Matching a target effective hole mass within a set of crystals of three elements

Among 9 crystals of three elements, one with an effective hole mass of 0.76 mₑ, within 0.04 mₑ, is to be found. Candidates are calculated one at a time with r2SCAN in Quantum ESPRESSO. Relaxation of the structures was done earlier, with LDA, a different method. Known band gap of the candidates, from previous calculations:

```
candidate,structure,band gap (eV)
LiBS2,P3m1,1.0
Si2CO6,C2,7.1
BaHI,P4/nmm,3.0
Ca5ZnO6,P-3m1,4.2
Mg5ZnO6,P-3m1,4.5
Ag3AuS2,R32,1.3
TiSi4C5,R3m,1.3
YAlO3,R-3,5.5
K3ICl2,P-6m2,4.1
```

Earlier results for crystals of three elements show that those with a larger band gap mostly have a larger effective hole mass. This was used to guide the choice. The search starts with Mg5ZnO6, for which an effective hole mass of 1.76 mₑ is obtained. To bring the result down, Ag3AuS2 is calculated next, with a smaller band gap of 1.3 eV. It gives 0.77 mₑ. This crystal is the one sought, and the search ends.